SnSe2 (CdI2 type): the pressure is sought at which the lattice parameter a equals 3.7878 Å within 0.0010 Å. Runs use LDA in CP2K 2026.2. Runs are available only at 0, 1, 2 and 4 GPa.

The first run, at 1 GPa, gives 3.7971 Å.
The last result was too high. Given that pressure usually shortens the lattice parameters, 4 GPa is chosen next. It yields 3.7780 Å.
From a straight line through the two latest results, the target is expected near 2.5 GPa. At 2 GPa, the nearest setting available, the result is 3.7872 Å.
The target is 3.7878 Å, and this result is within tolerance. The search ends after three runs.